Target: an elastic constant C33 of 111.3 GPa, with a tolerance of 3.0 GPa. Candidates: 12 crystals that contain selenium. Each is calculated in turn with PET-OMat-S in UPET. For each candidate, the volume per atom from earlier calculations is listed here.

| candidate | structure | volume per atom (Å³) |
|---|---|---|
| Zn2Hg2SeS3 | P3m1 | 24.348 |
| K3NbSe4 | R3c | 33.961 |
| Mg4Te2SeS | P3m1 | 29.476 |
| GeSnTeSe | R3m | 28.486 |
| Cd2Hg6Se3S5 | P3m1 | 28.177 |
| Cd4SnSe3S2 | R-3m | 23.354 |
| Pd4Se3S5 | R3 | 18.725 |
| Ba2CuMoSe6 | I4/m | 26.672 |
| Hg6TeSeS4 | P3m1 | 29.186 |
| ZnCd7Se8 | P3m1 | 29.121 |
| KLaSn2Se6 | P4/mmm | 30.028 |
| Zn3Cd5SeS7 | P3m1 | 24.316 |

Earlier results for crystals that contain selenium point to a trend. A larger volume per atom mostly comes with a lower elastic constant C33, so we pick candidates accordingly. The first candidate is Mg4Te2SeS, with an elastic constant C33 of 62.0 GPa. The result is below the target, which points to a crystal with a smaller volume per atom. For Cd4SnSe3S2, with a volume per atom of 23.354 Å³, the value obtained is 94.6 GPa. The linear estimate from the last two results points to a volume per atom near 20.218 Å³. The nearest remaining crystal is Pd4Se3S5 (18.725 Å³), which gives 125.2 GPa. The search ends here without a match. Going by the results so far and the rule that guided the search, the crystal we want should have a volume per atom between 18.725 Å³ and 23.354 Å³, but none of the untried candidates falls in that range. The closest result came from Pd4Se3S5, at 125.2 GPa.